Goal: find the biaxial strain in the (0001) plane at which the volume per atom of Zr2AlC (P6_3/mmc) reaches 16.871 Å³, within 0.040 Å³. Calculated with r2SCAN in VASP. We can compute at -3, -2, -1 and 0 % and at no other settings.

Started at −1 %. Result: 17.143 Å³.

The result is too high. From physics, stretching a crystal usually gives it more volume. So the search goes to −2 %. It gives 16.893 Å³. Close enough to 16.871 Å³. Search done after two runs.